# A search among crystals of four elements for a crystal with a given band gap

The question is which of 13 crystals of four elements has a band gap of 1.35 eV, within 0.10 eV. We calculate the band gap for one candidate at a time, with WC in GPAW. Structural relaxation was done beforehand, with PBEsol.

Each candidate is listed below with its mean atomic mass, which is known in advance.

```json
[
  {"candidate": "Fe2Co6NiSi3", "structure": "I4/mmm", "mean atomic mass (u)": 51},
  {"candidate": "Fe3Co2Ni6Pd", "structure": "Pm", "mean atomic mass (u)": 62},
  {"candidate": "Sc2AlGaS6", "structure": "R3", "mean atomic mass (u)": 38},
  {"candidate": "HfNbSn2O6", "structure": "P4/mmm", "mean atomic mass (u)": 60},
  {"candidate": "LaInNi2O6", "structure": "R3", "mean atomic mass (u)": 47},
  {"candidate": "KLaTi2O6", "structure": "P4/mmm", "mean atomic mass (u)": 37},
  {"candidate": "NaV4SbO12", "structure": "P-1", "mean atomic mass (u)": 30},
  {"candidate": "Mg4ZrSnO8", "structure": "F-43m", "mean atomic mass (u)": 31},
  {"candidate": "Ga5InSb5N", "structure": "Pmm2", "mean atomic mass (u)": 91},
  {"candidate": "HfTiGe2O8", "structure": "C2/m", "mean atomic mass (u)": 42},
  {"candidate": "LiLaGeP2", "structure": "Pmmm", "mean atomic mass (u)": 56},
  {"candidate": "CaZrAl2O6", "structure": "R32", "mean atomic mass (u)": 28},
  {"candidate": "AlGaBP3", "structure": "P3m1", "mean atomic mass (u)": 33}
]
```

Earlier results for crystals of four elements show that those with a higher mean atomic mass mostly have a smaller band gap. This guides the choice of the next candidate.

We begin with Fe2Co6NiSi3. Result: 0.00 eV. Since we are below the target, we move to a lower mean atomic mass. Mg4ZrSnO8, at 31 u, gives 2.59 eV. The last two results, on a straight line, point to a mean atomic mass of roughly 41 u. Among those left, HfTiGe2O8 is closest (42 u). Result: 1.44 eV. The search is complete: this is the crystal we were after, found after three runs.